# Matching a target formation energy within a set of crystals of space group P-42_1m

Search among 11 crystals of space group P-42_1m for a formation energy of −2.392 eV/atom, within 0.090 eV/atom. Method: PBEsol in VASP, one candidate per run. Previously calculated mean nearest-neighbour distances of the candidates are as follows.

| candidate | mean nearest-neighbour distance (Å) |
|---|---|
| Ta2CuO6 | 1.922 |
| TaWO4 | 1.994 |
| Li2AgF6 | 1.922 |
| WMoO4 | 1.980 |
| Ag4GeSe2S2 | 2.437 |
| VCr2O6 | 1.871 |
| BeS3 | 2.116 |
| SnSiO4 | 1.835 |
| VGaO4 | 1.813 |
| Au3Se2 | 2.581 |
| MgBi2O6 | 2.074 |

For crystals of space group P-42_1m, earlier results indicate that mean nearest-neighbour distances and formation energies mostly rise together. Candidates are chosen accordingly. Au3Se2 is calculated first: 0.150 eV/atom. A candidate with a smaller mean nearest-neighbour distance should bring the value down. The next one is Ta2CuO6, whose mean nearest-neighbour distance is 1.922 Å, and it gives −2.349 eV/atom. This crystal matches the target of −2.392 eV/atom. The search ends after two runs.